## Target formation energy within crystals of space group Cmc2_1 that contain nitrogen

Using r2SCAN in the unnamed code, candidates from 10 crystals of space group Cmc2_1 that contain nitrogen are calculated one after another until one has a formation energy of -0.497 eV/atom, within 0.060 eV/atom. The candidates and their known mean atomic masses:

<table>
<tr><th>candidate</th><th>mean atomic mass (u)</th></tr>
<tr><td>Zn2GaNO2</td><td>41.1</td></tr>
<tr><td>Mg2SbN3</td><td>35.4</td></tr>
<tr><td>Ti2N2O</td><td>27.9</td></tr>
<tr><td>In3As2N</td><td>84.7</td></tr>
<tr><td>Sc2GaN3</td><td>33.6</td></tr>
<tr><td>WMo2N3</td><td>69.6</td></tr>
<tr><td>Ga3P2N</td><td>47.5</td></tr>
<tr><td>Si2N2O</td><td>20.0</td></tr>
<tr><td>Ge2N2O</td><td>37.9</td></tr>
<tr><td>Al2GaN3</td><td>27.6</td></tr>
</table>

Among crystals of space group Cmc2_1 that contain nitrogen, a higher mean atomic mass has mostly gone with a higher formation energy in earlier results, and the choice follows this. The search starts with In3As2N, which gives -0.222 eV/atom. Too high, so next is WMo2N3, with its lower mean atomic mass (69.6 u). It comes out at -0.415 eV/atom. That is too high, so a crystal with a lower mean atomic mass is next: Ga3P2N, at 47.5 u. It gives -0.459 eV/atom. This is the crystal the search was for, and no further candidate is checked.